# Which biaxial strain in the (001) plane gives AlGa3AsP3 (Cm) the wanted density

To find the biaxial strain in the (001) plane at which the density of AlGa3AsP3 (Cm) is 3.97 g/cm³, within 0.01 g/cm³, I ran a series of calculations with LDA in CP2K. Bear in mind that the calculations can be set up at -1.5, 0, +1.5 and +3 % and at no other settings.

My starting point was -1.5 %, and the result there was 4.20 g/cm³. The value so far was too high, and since stretching a crystal usually lowers its density, the next setting had to lie on the side that corrects this. I chose +1.5 %, which gave 4.04 g/cm³. A straight line through the last two runs reaches the target at about +2.8 %, and the nearest setting available is +3 %, which gave 3.97 g/cm³. Since this lies within the tolerance, the search was complete after three runs.